The aim is to identify, among 9 films with (10-10) faces, a crystal whose electron affinity is 2.9 eV to within 0.1 eV. Candidates are calculated one after another with PBE using GPAW 26.7.0 with local orbitals. The table below lists, for each candidate, the band gap obtained in earlier calculations.

| candidate | crystal structure | film | band gap (eV) |
|---|---|---|---|
| CdS(10-10) | wurtzite | 10.9 Å | 1.479 |
| MgZnO2(10-10) | R-3m | 3.5 Å | 1.417 |
| SiC(10-10) | P6_3mc | 8.0 Å, H-capped | 2.830 |
| HgS(10-10) | wurtzite | 11.0 Å | 0.504 |
| CdTe(10-10) | wurtzite | 8.1 Å | 1.444 |
| GaSb(10-10) | wurtzite | 11.4 Å | 0.480 |
| AlN(10-10) | P6_3/mmc | 11.5 Å | 1.786 |
| AlAs(10-10) | wurtzite | 3.5 Å | 2.542 |
| InP(10-10) | wurtzite | 14.5 Å | 0.903 |

The choice of candidate is guided by earlier results for films with (10-10) faces: where the band gap is larger, the electron affinity is mostly smaller.

For InP(10-10), the first crystal calculated, the electron affinity is 4.2 eV. To bring the result down, a crystal with a larger band gap is chosen, namely AlN(10-10) at 1.786 eV, and it yields 2.9 eV. With this result the target of 2.9 eV is met within the tolerance, and this crystal is therefore the answer.